Which of the 13 films with (110) faces that contain selenium reaches a surface energy of 0.260 J/m², within 0.010 J/m²? To answer this, PBE calculations in VASP are run for one candidate at a time. From earlier calculations, the mean nearest-neighbour distances of the candidates are as follows.

| candidate | crystal structure | film | mean nearest-neighbour distance (Å) |
|---|---|---|---|
| GaAgSe2(110) | I-42d | 8.6 Å | 2.45 |
| InCuSe2(110) | I-42d | 8.3 Å | 2.44 |
| GaCuSe2(110) | I-42d | 6.0 Å | 2.39 |
| PbSe(110) | rock salt | 13.1 Å | 2.91 |
| PdSe2(110) | Pa-3 | 4.4 Å | 2.40 |
| HgSe(110) | zinc blende | 4.4 Å | 2.62 |
| Li2Se(110) | antifluorite | 8.5 Å | 2.53 |
| TiSnSe4(110) | Imma | 5.3 Å | 2.51 |
| Cd3Se2S(110) | Cmc2_1 | 4.2 Å | 2.55 |
| ZnSe(110) | zinc blende | 12.2 Å | 2.44 |
| CdSe(110) | zinc blende | 8.8 Å | 2.63 |
| AgSe(110) | zinc blende | 8.4 Å | 2.51 |
| SiSe2(110) | I-42d | 10.0 Å | 2.25 |

Earlier results for films with (110) faces that contain selenium show that those with a larger mean nearest-neighbour distance mostly have a lower surface energy, and this guides the choice. The first candidate is Li2Se(110), with a surface energy of 0.423 J/m². Since the result is above the target, the next candidate has a larger mean nearest-neighbour distance. The choice is CdSe(110) (2.63 Å), which gives 0.260 J/m². This crystal is the one the search was looking for, found after two runs.